At which share of Nb replaced by Hf does NbMo (CsCl type) reach a lattice parameter a of 3.2143 Å, within 0.0010 Å? We settle this with PET-OMAD-S calculations done in UPET 0.3.1. The calculations can be done at 0, 6.25, 12.5 and 25 % and at no other settings.

The search begins at 0 %, with a result of 3.1941 Å. The first run already used the setting at the end of the range, and its value came out too low. Only settings on one side remain, so the next run used 12.5 %, which gave 3.2039 Å.

From a linear estimate through the last two points, the target lies near 25.8 %. We ran the closest available setting, 25 %, and obtained 3.2136 Å. The value is within the tolerance, and we stopped the search at this point, after three runs in total.

All runs mentioned above appear in the table below, in the same order in which they were made.

| share replaced (%) | a (Å) |
|---|---|
| 0 | 3.1941 |
| 12.5 | 3.2039 |
| 25 | 3.2136 |